This study searches 12 crystals that contain tantalum for a formation energy of -2.762 eV/atom within 0.100 eV/atom. Each candidate is evaluated in turn with r2SCAN as implemented in VASP 6.6.1. The mean nearest-neighbour distance of each candidate, known from earlier calculations, is listed below.

```
candidate            mean nearest-neighbour distance (Å)
TaNb5P6 (P-6)                                     2.4410
NaTaO3 (R-3)                                      2.0063
TaRu (R-3m)                                       2.7057
YScTaNbO8 (P2)                                    1.9601
LiTaO3 (R3c)                                      1.9417
LaTaSiGeO8 (I-4m2)                                1.7884
Sc2TaNbN4O2 (Amm2)                                1.9498
TaNbN2 (Pc)                                       2.2138
Ta3Si (Pm-3n)                                     2.6277
BaTaPO2 (P4/mmm)                                  2.3366
Ta4Fe4BiSb3 (P-43m)                               2.5662
HfTaN (Pmn2_1)                                    2.1809
```

In the case of crystals that contain tantalum, earlier work shows that a larger mean nearest-neighbour distance is largely associated with a higher formation energy, and the search is steered accordingly.

Sc2TaNbN4O2 is calculated first and gives -2.095 eV/atom. With the value too high, a smaller mean nearest-neighbour distance is sought, and LaTaSiGeO8 (1.7884 Å) is selected. It returns -2.807 eV/atom. As this matches the target within the tolerance, the crystal sought has been found and the search terminates.